# Dependence of the density of SiGe3O8 (Immm) on biaxial strain in the (001) plane

Calculations with PBE, performed in VASP, were used to establish at which biaxial strain in the (001) plane the density of SiGe3O8 (Immm) came to 5.76 g/cm³ within a tolerance of 0.01 g/cm³. Runs were possible only at the following settings: -3, -2, -1 and 0 %.

The search began at 0 %, where the result was 5.56 g/cm³. The current value was too low, and because stretching a crystal usually lowers its density, the search turned to the side this implied. At -1 % the result was 5.66 g/cm³.

The last two results, joined by a straight line, pointed to roughly -2.0 %. Since -2 % was the nearest available setting, the run was made there, giving 5.75 g/cm³. This value satisfied the tolerance set for the target, and the search finished after three runs in total.